## Elastic constant C13 across crystals with the wurtzite structure and choice of a crystal with the wanted value

Here the question is which of 11 crystals with the wurtzite structure reaches an elastic constant C13 of 24.1 GPa within 0.8 GPa, answered by calculating one candidate at a time with r2SCAN in GPAW.

For reference, the table below lists the formation energy of all candidates, taken from earlier calculations.

```
candidate  formation energy (eV/atom)
SiSn                            0.154
SiGe                            0.038
ZnSe                           -0.850
ZnTe                           -0.569
InSb                           -0.243
ZnS                            -1.007
CdSe                           -0.756
CdS                            -0.822
AlSb                           -0.272
MgSe                           -1.475
AlAs                           -0.630
```

In earlier results for crystals with the wurtzite structure, a higher formation energy usually came with a lower elastic constant C13. Candidates were selected with this in mind.

First in line is SiGe, yielding 27.8 GPa. As the value is above the target, SiSn is chosen next for its higher formation energy of 0.154 eV/atom, and it gives 24.3 GPa. With 24.3 GPa, SiSn meets the target after two runs.